## Screening crystals of four elements for effective hole mass

The target is an effective hole mass of 0.398 mₑ, within 0.030 mₑ, among 10 crystals of four elements. Each candidate is calculated in turn with LDA, using CP2K. Below, the band gap of each candidate is given as found in earlier calculations.

```
candidate     structure  band gap (eV)
ZrGePb2N4            Cm          1.666
Cd4Te2SeS         P-42m          0.351
AlGa2InSb4           Pm          0.296
Y2ScInN4           P2/m          0.635
Sc2AlGaS6            R3          1.359
Mg3Pb5Te6Se2         Cm          0.564
Y2ScAlO6          P-6m2          3.071
CdSnI2Br2          C2/m          1.627
Al4GeSb2Te        I-42m          0.968
SnPbSeC             R3m          0.342
```

Among crystals of four elements, a larger band gap has mostly gone with a larger effective hole mass in earlier results, and the search uses this to choose.

A first calculation, for ZrGePb2N4, yields 0.711 mₑ. Too high a value calls for a smaller band gap. The candidate Al4GeSb2Te, with 0.968 eV, is calculated next and gives 0.195 mₑ. On a straight line through the previous two results, the target falls at a band gap of about 1.243 eV. Next is Sc2AlGaS6 (1.359 eV), giving 0.394 mₑ. This is the crystal the search was looking for, found after three runs.